# Choice of the share of Pb replaced by Ba for a prescribed formation energy of Zr2TiPb3O9 (P3m1)

We determine the share of Pb replaced by Ba at which the formation energy of Zr2TiPb3O9 (P3m1) reaches -2.6767 eV/atom within 0.0400 eV/atom, using PBE calculations in VASP. Calculations are available only at the following settings: 0, 33.3, 66.7 and 100 %.

The search starts at 66.7 %, giving -2.9761 eV/atom. Too low. To determine the trend, a second run is made at 33.3 %, yielding -2.6995 eV/atom. This meets the target of -2.6767 eV/atom within tolerance, and the search stops.